### Finding the pressure that gives Sr2HfTiO6 (P4/mmm) the mean nearest-neighbour distance we want

Suppose we want the mean nearest-neighbour distance of Sr2HfTiO6 (P4/mmm) to be 2.093 Å, give or take 0.004 Å. What pressure is needed? Calculations with PET-OMat-S, using UPET, will tell us. We are limited to a fixed set of settings here, namely 0, 5, 10, 15 and 20 GPa, so no other values can be chosen.

Our first calculation is at 0 GPa. The result is 2.162 Å. At the moment the value is too high. It helps to recall that pressure usually brings the atoms closer together. Following this, we choose 5 GPa, and the result is 2.141 Å.

Using a linear estimate based on the last two runs, the target should lie at about 16.4 GPa. We try 15 GPa, the nearest available setting, which gives 2.106 Å. A straight line through the last two runs reaches the target at about 18.7 GPa. The nearest setting available is 20 GPa, which gives 2.091 Å. This is within the tolerance, so the search ends here.